Calculations with SevenNet-0 in SevenNet 0.13.0 were made, one candidate at a time, to find which of 11 crystals of space group P-6 reached a bulk modulus of 252 GPa, within 7 GPa. Values of the mean nearest-neighbour distance for all candidates came from earlier calculations and are shown below.

```
candidate    mean nearest-neighbour distance (Å)
Ge3Sn3N8                                    1.91
Ti6GaBSb                                    2.55
Hf3TaW2N6                                   2.14
NaY3TeSeS3                                  2.65
Hf3Co3SiGe2                                 2.52
Ta2NbN3                                     2.09
Fe6SiGeB                                    2.24
Ta4NbVN6                                    2.08
Ti3Co3Si2Ge                                 2.43
Ta5NbC6                                     2.14
HfWN2                                       2.13
```

Among crystals of space group P-6, earlier results had shown that a larger mean nearest-neighbour distance was mostly accompanied by a lower bulk modulus. I used this to choose the next candidate.

The calculation for NaY3TeSeS3, the first candidate, gave 30 GPa.

The value fell short of the target, and Ta4NbVN6, whose mean nearest-neighbour distance of 2.08 Å was smaller, was calculated next. It gave 287 GPa.

The value exceeded the target, and Hf3TaW2N6, whose mean nearest-neighbour distance of 2.14 Å was larger, was calculated next. It gave 232 GPa.

From the last two results, a straight line suggested a mean nearest-neighbour distance of about 2.12 Å. Among those left, HfWN2 was nearest at 2.13 Å, and its result was 251 GPa.

It was thus the crystal the search had aimed at, and no further candidates were examined.